**A search among crystals that contain titanium for a target maximum zone-centre phonon frequency without LO shift**

Calculations with PET-MAD-S 1.6 in UPET 0.3.1 are used to find, among 14 crystals that contain titanium, a crystal with a maximum zone-centre phonon frequency without LO shift of 260 cm⁻¹, within 20 cm⁻¹. The candidates are treated one at a time.

Values of the mean atomic mass, available beforehand for every candidate, are collected in the table below.

```
candidate   structure  mean atomic mass (u)
TiSiO4           Cmmm                 23.32
Ba2TiSnSe6       Pmm2                 91.51
Ti3Al        P6_3/mmc                 42.65
Ti3TaSi4           Pm                 54.61
Ti4C3N          Pm-3m                 30.19
TiRe             Cmmm                117.04
Ti2SiC           Pmmn                 33.96
Ti5SnN6          C2/m                 36.84
ZrTi2Ta2N5        R3m                 61.89
TiWN           P4/nmm                 81.90
TiNbV2Si4        Pmmm                 44.37
TiCuRu2        P4/mmm                 78.39
Ti2VCN2          Imm2                 31.12
TiRuMo2N2        Imm2                 61.48
```

Among crystals that contain titanium, a higher mean atomic mass has generally been found to accompany a lower maximum zone-centre phonon frequency without LO shift in earlier results. The selection of candidates is guided accordingly.

As the first candidate, TiNbV2Si4 is calculated, yielding a maximum zone-centre phonon frequency without LO shift of 406 cm⁻¹. The result is above the target, which points to a crystal with a higher mean atomic mass. For TiRuMo2N2, with a mean atomic mass of 61.48 u, the value obtained is 513 cm⁻¹. The result for TiRuMo2N2 moved away from the target, contrary to the rule of thumb, which shows that the mean atomic mass is not the only factor. Since the result exceeds the target, the next candidate is chosen with a higher mean atomic mass. This is Ba2TiSnSe6, with a mean atomic mass of 91.51 u, and its calculation yields 318 cm⁻¹. To lower the result, a candidate with a higher mean atomic mass is selected, namely TiRe (117.04 u). It yields 262 cm⁻¹. For TiRe, the result of 262 cm⁻¹ meets the target of 260 cm⁻¹, so the search concludes after four runs.